The workflow varies the biaxial strain in the (0001) plane for GeBi3SbS7 (P3m1). It stops when the calculated band gap is within 0.006 eV of 0.440 eV. All runs use WC in Quantum ESPRESSO. The structures used here come from a prior relaxation with rev-vdW-DF2. Only the settings -3, -2, -1 and 0 % are available for runs.

Run one uses −2 %. It yields 0.524 eV. The value is too high. One run is not enough to know which way to go. A second run at −3 % provides this. It gives 0.562 eV. A linear estimate from the last two runs puts the target near +0.2 %. The closest setting that can be used is 0 %. It gives 0.440 eV. The target of 0.440 eV is reached within the tolerance. The search stops after three runs.

The runs described above are listed below in chronological order.

| strain (%) | band gap (eV) |
|---|---|
| −2 | 0.524 |
| −3 | 0.562 |
| 0 | 0.440 |